Calculations with PBE in VASP 6.6.1 are used to find the biaxial strain in the (010) plane at which the volume per atom of Ca2WMoO8 (C2) comes to 14.252 Å³, within 0.007 Å³. Calculations can be run only at the settings -1, -0.5, 0, +0.5 and +1 %, so the answer has to be taken from among these values.

A first run is made at 0 %. It gives 14.267 Å³. It is known that stretching a crystal usually gives it more volume. As the value obtained so far is too high, the search moves to -1 %, and the result there is 14.195 Å³.

Since the results at -1 % and 0 % are on opposite sides of the target, a run at -0.5 %, which lies in between, follows. It gives 14.234 Å³. The target of 14.252 Å³ falls between the results for -0.5 % and 0 %, which are adjacent settings, and neither result is close enough. Of the two, 0 % comes nearest with 14.267 Å³. Interpolating linearly, the target would be met at roughly -0.23 %.